**Searching crystals that contain germanium for a wanted density**

We search 10 crystals that contain germanium for one whose density equals 5.8 g/cm³ within 0.2 g/cm³. Each candidate in turn gets a calculation with MACE-MPA-0 in MACE 0.3.16. The table below lists the mean atomic mass of each candidate, which is already known:

<table>
<tr><th>candidate</th><th>mean atomic mass (u)</th></tr>
<tr><td>Pd3Pt2Ge2Sn3 (P3m1)</td><td>121</td></tr>
<tr><td>ZrGeO4 (P4/nbm)</td><td>38</td></tr>
<tr><td>Zr2HfGeS8 (C222)</td><td>58</td></tr>
<tr><td>Ru2GeO (P-6m2)</td><td>73</td></tr>
<tr><td>Ta3Si4Ge2 (Fmm2)</td><td>89</td></tr>
<tr><td>Li9Ge4 (P6_3/mmc)</td><td>27</td></tr>
<tr><td>TiGe (Cmcm)</td><td>60</td></tr>
<tr><td>AlAgGe (half-Heusler)</td><td>69</td></tr>
<tr><td>Ba2Ge2SO5 (Pmm2)</td><td>53</td></tr>
<tr><td>BaCaZn2Ge2 (P-6m2)</td><td>76</td></tr>
</table>

Earlier results for crystals that contain germanium show that those with a higher mean atomic mass mostly have a higher density, and this guides the choice of the next candidate. The first candidate, Ru2GeO, gives 9.4 g/cm³. This is too high, so the next candidate has a lower mean atomic mass: Li9Ge4, with 27 u. It gives 2.8 g/cm³. A straight line through the last two results puts the target at a mean atomic mass of about 48 u. Among the crystals left, Ba2Ge2SO5 comes nearest with 53 u, and it gives 5.5 g/cm³. From a straight line through the last two results, the target corresponds to a mean atomic mass of about 56 u. Of the crystals left, Zr2HfGeS8 (58 u) fits best and returns 3.9 g/cm³. With Zr2HfGeS8, the result departs from the target despite the rule of thumb, so the mean atomic mass alone does not settle it. Since the value is too low, we choose AlAgGe, with a higher mean atomic mass of 69 u. The calculation gives 5.8 g/cm³. So the search ends here, with the crystal it looks for.